We search for the biaxial strain in its plane that brings the mean nearest-neighbour distance of BiSbSe3 (single layer) to 2.8289 Å ± 0.0010 Å, using LDA in GPAW. The accessible settings are limited to 0, +0.75, +1.5 and +2.25 %.

The search begins at 0 %, with a result of 2.8223 Å. The value so far is too low. Since stretching a crystal usually moves its atoms apart, the next run uses +0.75 %, which gives 2.8289 Å. This is within the tolerance, so the search ends after two runs.